Finding the right biaxial strain in the (11-20) plane for the Fermi velocity of NbB2 (P6/mmm)

For NbB2 (P6/mmm), we want a Fermi velocity of 7.995 ×10⁵ m/s (within 0.020 ×10⁵ m/s) and ask which biaxial strain in the (11-20) plane gives it. Calculations with PBE in VASP were used to find out. Our choice was restricted to the settings we could actually run, which were -1, 0, +1 and +2 %.

We started at 0 % and got 7.871 ×10⁵ m/s.

That falls short of the target. To find out which direction helps, we made a second run at −1 % and got 7.989 ×10⁵ m/s. That is within the tolerance, so the search stops here.